Question: which pressure gives Ga2TeSe (P-6m2) a mean nearest-neighbour distance of 2.4693 Å, within 0.0020 Å? It is answered by runs with r2SCAN+D3(BJ) in the unnamed code. Runs can be done only at 0, 1, 2, 3 and 4 GPa.

A first calculation at 0 GPa yields 2.4956 Å. The value so far is too high. Since pressure usually brings the atoms closer together, the next setting is 1 GPa, which gives 2.4842 Å. From the last two runs, a linear estimate gives about 2.3 GPa. Of the settings available, 2 GPa is nearest: 2.4737 Å. Since the last step helped but fell short, 3 GPa comes next. It gives 2.4638 Å. Final answer: none of the settings works. The results for 2 GPa and 3 GPa, two neighbouring settings, bracket the target of 2.4693 Å, but both lie outside the tolerance. The best is 2 GPa, with 2.4737 Å. Linear interpolation reaches the target at roughly 2.4 GPa.